Search among 8 crystals that contain zirconium for a minimum direct gap of 4.2 eV within 0.1 eV, calculating one candidate at a time with HSE03 in VASP. The input structures are PBE+D3(BJ) relaxed structures.

The candidates, with mean atomic mass as already known:

```
candidate	structure	mean atomic mass (u)
ZrHf3Se5S3	P3m1	93
ZrHfSe4	P2_1/m	98
ZrS2	CdI2 type	52
ZrTi3N4Cl4	Cmm2	36
ZrSe2	CdI2 type	83
ZrSeS	P3m1	67
ZrV2H2O6	P-3m1	26
ZrCl4	P2/c	47
```

Among crystals that contain zirconium, a higher mean atomic mass has mostly gone with a smaller minimum direct gap in earlier results. The choice follows this.

Beginning with ZrS2, the result is 2.1 eV.

The result is too low, so ZrV2H2O6 follows, its mean atomic mass lower at 26 u. Result 4.1 eV.

It is within tolerance, so this is the crystal sought.